Among 14 crystals of three elements, the search looks for one whose c-axis lattice thermal conductivity at 300 K comes to 21.73 W/(m K), give or take 1.00 W/(m K), calculating candidates one by one with PBEsol in Quantum ESPRESSO.

For every candidate, the Debye temperature is known from previous calculations, as the following table shows.

```
candidate         elastic Debye temperature (K)
AlBN2 (R3m)                             1070.01
BPSe4 (I-4)                              250.66
Al2SbAs (P3m1)                           317.66
Ca2ZnN2 (I4/mmm)                         478.48
LiScS2 (R-3m)                            482.94
LiPN2 (I-42d)                            903.39
Al3As2P (I-4m2)                          420.87
Mg2TeS (P-4m2)                           234.90
Al3AsP2 (I-4m2)                          469.86
Sr2IN (R-3m)                             262.98
ZnBeS2 (P-4m2)                           476.48
TiSiO4 (I-4m2)                           763.71
CaZn2P2 (P-3m1)                          425.01
Sr2HgN2 (I4/mmm)                         292.36
```

Past results for crystals of three elements suggest that a higher Debye temperature mostly comes with a higher c-axis lattice thermal conductivity at 300 K. The search leans on that tendency when picking candidates.

To start with, Sr2HgN2 is calculated and gives 9.19 W/(m K). Being too low, the result points towards a higher Debye temperature, so LiScS2 is tried next. Its Debye temperature is 482.94 K, and it yields 2.45 W/(m K). The result for LiScS2 moved away from the target, against the rule of thumb, so the Debye temperature is evidently not all that counts. The search goes on. Since the value is below the target, the search moves to a crystal with a higher Debye temperature, namely LiPN2 (903.39 K), which gives 45.41 W/(m K). Following a straight line through the last two points leads to a Debye temperature of about 671.63 K. The best match left is TiSiO4, with 763.71 K, and the calculation returns 20.93 W/(m K). That falls inside the tolerance, so this is the crystal the search set out to find.